A target band gap among crystals of three elements

Here are 13 crystals of three elements. We want one whose band gap comes to 6.439 eV, within 0.200 eV. Candidates are calculated one after another with mTASK in VASP. The geometries used here were relaxed in advance with HSE06+D3.

Each candidate comes with a known mean atomic mass:

\begin{tabular}{lrr}
\hline
candidate & structure & mean atomic mass (u) \\
\hline
HgH6C2 & P2\_1/c & 26 \\
TeCO & R3m & 52 \\
SeCO & R3m & 36 \\
Bi2TeSe2 & R-3m & 141 \\
Mo2SeS3 & Pm & 61 \\
CuCN & P6mm & 30 \\
NbBr2O & C2 & 67 \\
ZnH6C2 & P2\_1/c & 11 \\
AgCN & P6mm & 45 \\
AuCN & P6mm & 74 \\
Sb2TeSe2 & R-3m & 106 \\
MgH6C2 & P2\_1/c & 6 \\
CSO & R3m & 20 \\
\hline
\end{tabular}

Earlier results for crystals of three elements show a pattern. Those with a higher mean atomic mass mostly have a smaller band gap. That helps steer the search. The search opens with CuCN. Its band gap is 2.718 eV. That is too low, so the next candidate should have a lower mean atomic mass. The choice is MgH6C2, whose mean atomic mass is 6 u. It gives 7.133 eV. A linear estimate from the last two results points to a mean atomic mass near 10 u. The closest remaining candidate is ZnH6C2, with 11 u. Its result is 6.951 eV. This is above the target. A candidate with a higher mean atomic mass should help, and CSO has one, at 20 u. Its result is 6.456 eV. That makes this crystal the answer. It took four runs to find it.